Ti3SiO8 (C2/m): the biaxial strain in the (001) plane that gives a minimum direct gap of 1.40 eV within 0.02 eV is sought. Each run uses PBE in GPAW. Before this step, each structure was relaxed with PBEsol. We can compute at -2, -1, 0, +1 and +2 %, and at no setting in between.

The starting run, at 0 %, yields 1.53 eV.

Too high, and the direction is not yet known. Second run at +2 %: 1.41 eV. That meets the target of 1.40 eV within tolerance. Search closed after two runs.